Among 9 crystals that contain molybdenum, we want one whose Fermi velocity comes to 3.9 ×10⁵ m/s, within 0.1 ×10⁵ m/s. Calculations run one candidate at a time with PW91 in GPAW 26.7.0. For the structures, we relied on a prior relaxation with PBEsol. The mean atomic mass of each candidate is known beforehand and is shown below.

| candidate | structure | mean atomic mass (u) |
|---|---|---|
| WMo2 | I4/mmm | 125 |
| WMoN2 | P-3m1 | 77 |
| WMoC2 | Pmm2 | 76 |
| WMo | Cmme | 140 |
| TiMoN2 | P-3m1 | 43 |
| ZrMoN2 | P-3m1 | 54 |
| TiMo3 | R-3m | 84 |
| VMoN2 | P4/mmm | 44 |
| ZrMoN2 | P4/mmm | 54 |

Past results for crystals that contain molybdenum point the way: a higher mean atomic mass has mostly come with a higher Fermi velocity, and the choice follows from that. Our first calculation is for WMo and gives 7.3 ×10⁵ m/s. Being too high, this points towards a lower mean atomic mass. The candidate WMoC2, with a mean atomic mass of 76 u, gives 5.0 ×10⁵ m/s. A straight line through the last two results puts the target at a mean atomic mass of about 45 u. Of the candidates left, VMoN2 comes nearest (44 u), and it gives 4.3 ×10⁵ m/s. The value lies above the target, and TiMoN2, whose mean atomic mass of 43 u is lower, is tried next. The result is 3.6 ×10⁵ m/s. We are closing this search with no hit. Judging by the results so far and the rule we searched by, the mean atomic mass of the wanted crystal should lie between 43 u and 44 u. None of the untried candidates has a mean atomic mass in that interval. The closest was TiMoN2, with 3.6 ×10⁵ m/s.